Among 11 crystals of the Cu3Au type, which has an elastic constant C12 of 31.1 GPa, within 7.0 GPa? To find out, we calculated the elastic constant C12 of one candidate at a time with PBEsol in GPAW.

For each candidate, the volume per atom is already known from earlier calculations, as listed below.

```
candidate  volume per atom (Å³)
ZrIr3                    15.165
InAg3                    17.671
Mg3Al                    20.580
Ag3Sb                    18.509
PdMo3                    14.994
MgZr3                    21.487
HfAl3                    16.750
NiMo3                    14.020
NbIr3                    14.584
PtMo3                    15.099
LaPd3                    17.961
```

In earlier results for crystals of the Cu3Au type, the volume per atom and the elastic constant C12 mostly move in opposite directions, so that a larger volume per atom goes with a lower elastic constant C12. We use this to pick candidates.

A first calculation for NiMo3 gives 233.1 GPa. The value lies above the target. A crystal with a larger volume per atom is therefore next: Mg3Al, whose volume per atom is 20.580 Å³. It gives 33.2 GPa. The search is complete: this is the crystal being looked for.